There are 13 crystals of four elements to choose from. We look for one with an elastic constant C44 of 27.55 GPa, within 3.00 GPa. The elastic constant C44 is calculated with PET-MAD-S 1.6 in UPET 0.3.1, one candidate at a time. For each candidate, the mean nearest-neighbour distance is already known from previous calculations. The table collects them.

```
candidate           mean nearest-neighbour distance (Å)
ScZn2Te3H (P-6m2)                                2.6746
AlGaIn4N6 (P3m1)                                 2.0310
Ca3Ag3SbP2 (P-62m)                               2.8250
Rb2CaZnBr6 (Fm-3m)                               2.8794
ZrHfGe2O8 (I-4)                                  1.8319
Li2AlCuAs2 (R3m)                                 2.4637
Zn2Be2SeS3 (P3m1)                                2.2045
MoGePbO6 (P312)                                  1.9741
AlGaCuSe4 (I-4)                                  2.4017
Zr3HfMo2N6 (P-3m1)                               2.2474
LaSc2S4Cl (P4/mmm)                               2.5583
Pt4Te3SeS4 (R3m)                                 2.4830
CdPb3Te2Se2 (R3m)                                3.0637
```

We know something about crystals of four elements from earlier results. When their mean nearest-neighbour distance rises, their elastic constant C44 mostly falls. So a candidate with a larger mean nearest-neighbour distance likely has a lower elastic constant C44.

First comes Pt4Te3SeS4. The calculated elastic constant C44 is 17.04 GPa.

Too low. We move to a smaller mean nearest-neighbour distance and choose AlGaCuSe4 (2.4017 Å). The result is 26.06 GPa.

The search ends with AlGaCuSe4. Its value of 26.06 GPa meets the target of 27.55 GPa. It took two runs.